We seek the biaxial strain in the (0001) plane at which AlInP2 (P3m1) has a band gap of 1.08 eV. A deviation of 0.03 eV is accepted. The band gap is calculated with PBEsol, using FLEUR. Runs are possible at -4.5, -3, -1.5 and 0 %, and at no other setting.

A first calculation at 0 % yields 1.37 eV. The value from the first run is too high. That run used the outermost setting, so nothing lies further in that direction. We therefore turn to -1.5 %, and obtain 1.24 eV. A linear estimate from the last two results points to about -3.3 %. We take the closest setting, -3 %, and obtain 1.06 eV. That value falls within the tolerance, and the search stops here.